**Mg3ZnTe4 (P-43m): adjusting biaxial strain in the (111) plane to reach a required density**

The task is to find the biaxial strain in the (111) plane at which Mg3ZnTe4 (P-43m) has a density of 4.19 g/cm³, to within 0.01 g/cm³. Calculations with WC, run in SIESTA, are used for this. The admissible settings are 0, +1.5, +3 and +4.5 %, and no values between them are computed.

The first run, at +1.5 %, gives 4.13 g/cm³. So far the value is too low. It is known that stretching a crystal usually lowers its density. The search therefore moves to 0 %, with the result 4.20 g/cm³. This meets the target of 4.19 g/cm³ within the tolerance. The search is complete. Interpolation between the calculated points puts exactly 4.19 g/cm³ near +0.21 %.